Biaxial strain in the (100) plane required for a target density in PbZrO3 (P4mm)

Calculations with PBEsol in Quantum ESPRESSO determine the biaxial strain in the (100) plane at which the density of PbZrO3 (P4mm) comes to 7.85 g/cm³, within 0.02 g/cm³. The available settings are limited to 0, +1.2, +2.4 and +3.6 %.

The first run, at +2.4 %, gives 7.74 g/cm³.
So far the value was too low. The next setting, +1.2 %, lies on the side indicated by the fact that stretching a crystal usually lowers its density. Its result was 7.86 g/cm³.
This lies within the tolerance of the target, so the search ends.
Interpolating between the runs places exactly 7.85 g/cm³ at about +1.30 %.